Among 16 crystals that contain antimony, a crystal with a formation energy of -0.669 eV/atom within 0.040 eV/atom is sought. The formation energy is calculated for one candidate at a time, with SCAN in VASP 6.6.1. Known values of mean atomic mass for all candidates are given in the following table.

```
candidate    structure  mean atomic mass (u)
NaLi2Sb        Heusler                    40
Ag6SbAsO8          P23                    61
CsLi2Sb        Heusler                    67
GaIn2SbP2         Imm2                    81
Al2SbAs          P-4m2                    63
Au6SbAsO8          P23                    94
Al2Ga2SbAs3       Cmm2                    67
AlSbP2             R3m                    53
Ga2BSbAs2         P3m1                    70
GaInSb2N4           Pm                    61
GaIn3Sb4         P-43m                   113
Na6SbAsO8          P23                    29
SnSb            P6/mmm                   120
In2SbAs          P-4m2                   107
GaTlSb2         P4/mmm                   129
ScGaSb2           P3m1                    90
```

For crystals that contain antimony, earlier results indicate that the formation energy is mostly higher where the mean atomic mass is higher. Candidates are chosen accordingly.

The first candidate is Na6SbAsO8, with a calculated formation energy of -1.797 eV/atom.

As the last value lies below the target, Au6SbAsO8, with a higher mean atomic mass of 94 u, follows. It yields -0.226 eV/atom.

From a straight line through the two most recent points, a mean atomic mass of about 76 u is expected to meet the target. Among those left, GaIn2SbP2 (81 u) is nearest, and its result is -0.277 eV/atom.

With the result too high, Ag6SbAsO8 is calculated next, as its mean atomic mass of 61 u is lower. The value obtained is -0.705 eV/atom.

This crystal is therefore the one sought, and the search ends after four runs.